We want the thickness of a film with (11-20) faces at which Al2CS (R3m) has a band gap of 0.882 eV, give or take 0.030 eV. The runs below use PBE in GPAW 26.7.0. Only the following settings are available for the runs: 3.5, 6.9, 10.4 and 13.8 Å.

At 6.9 Å the result is 1.129 eV. Too high, but a single run doesn't show the trend. A second run at 10.4 Å gives 0.949 eV.

Moving on in the same direction, to 13.8 Å, gives 0.871 eV. That meets the target within the tolerance, and the search ends here.